# Screening of crystals that contain nitrogen by minimum direct gap

Which of 10 crystals that contain nitrogen has a minimum direct gap of 1.71 eV, within 0.10 eV? The minimum direct gap is calculated for one candidate at a time, with LDA in Quantum ESPRESSO. The crystal structures had been relaxed with PBE before these calculations.

Known values of the mean atomic mass for the candidates are given in the following table.

| candidate | structure | mean atomic mass (u) |
|---|---|---|
| Al2B3N5 | Cm | 16 |
| Ga5InN6 | R3 | 46 |
| AlIn2N3 | Cmc2_1 | 50 |
| KNO3 | R3m | 20 |
| Y2GaInN4 | Cm | 52 |
| YScGaN3 | P3m1 | 41 |
| B2PN | R3m | 17 |
| Sc2AlN3 | P-3m1 | 26 |
| Y2ScInN4 | C2/m | 49 |
| Ge3Sn3N8 | R-3m | 49 |

For crystals that contain nitrogen, earlier results indicate that the minimum direct gap mostly falls as the mean atomic mass rises. Candidates were therefore chosen on this basis.

Ge3Sn3N8 is calculated first. A minimum direct gap of 0.24 eV is obtained.

A crystal with a lower mean atomic mass is required, as the last value is too low. Sc2AlN3, whose mean atomic mass is 26 u, yields 1.76 eV.

Sc2AlN3 meets the target with 1.76 eV, after two runs.